**A crystal with the wanted minimum direct gap among crystals of space group P3m1**

Among 11 crystals of space group P3m1, I look for one with a minimum direct gap of 1.98 eV, within 0.10 eV, calculating one candidate at a time with HSE06 in VASP. I relaxed the crystal structures beforehand with PBEsol, a different method from the one behind these values. Each candidate's mean atomic mass, already known beforehand, is in the table below.

```
candidate,mean atomic mass (u)
CaMgTe2,79.9
CsTiTlCl6,66.4
Al2Ga2Sb3P,73.7
CsTiTlBr6,96.1
Cd4Hg2Se3S3,98.7
YScAl2In2N6,41.8
MgSnPbSe3,97.9
MgCdTeSe,85.8
AlGa2P3,43.2
MgCdHgS3,72.2
CsTiTlF6,55.5
```

The choice follows a trend from earlier results for crystals of space group P3m1: a higher mean atomic mass mostly comes with a smaller minimum direct gap. My first calculation is for CaMgTe2 and gives 3.14 eV. That is too high, so I take a crystal with a higher mean atomic mass next: MgSnPbSe3, whose mean atomic mass is 97.9 u. It gives 0.63 eV. Going by a straight line through the last two results, the target lies near a mean atomic mass of 88.2 u. The closest remaining candidate is MgCdTeSe, at 85.8 u, which gives 1.79 eV. The search stops here. Going by the results and the rule that guides the search, the crystal we want has a mean atomic mass from 79.9 u to 85.8 u. No remaining candidate falls there, and the nearest value I find is 1.79 eV, for MgCdTeSe.